For TiSnPb2O6 (Fm-3m), which biaxial strain in the (001) plane gives a band gap of 2.841 eV, within 0.020 eV? We answer this with calculations in VASP 6.6.1, using r2SCAN. The choice of settings is limited to 0, +0.75, +1.5 and +2.25 %, and no further values can be calculated.

The search starts at 0 %. The result there is 3.101 eV.

With the first setting already at the limit of the range and its result too high, every remaining candidate lies on one side. Next in line is +0.75 %, with a result of 2.971 eV.

A linear estimate from the last two runs puts the target at roughly +1.50 %. We therefore run at +1.5 %, the closest available setting, and obtain 2.846 eV.

The result falls within the tolerance, so no further runs are needed. In all, three runs were made.